### Biaxial strain in the (10-10) plane and the mean nearest-neighbour distance of CdCu2SnO4 (P312): locating a target value

Find the biaxial strain in the (10-10) plane for which the mean nearest-neighbour distance of CdCu2SnO4 (P312) equals 1.941 Å, within 0.001 Å. The calculations use MACE-MPA-0 and run in MACE. The allowed settings are 0, +1, +2 and +3 %. We cannot run a calculation at any other setting.

The first setting is +2 %. The value there is 1.960 Å.

The value so far is too high. We know that stretching a crystal usually moves its atoms apart. So the next setting is 0 %, on the side this points to. It gives 1.941 Å. This is within the tolerance, so the search ends.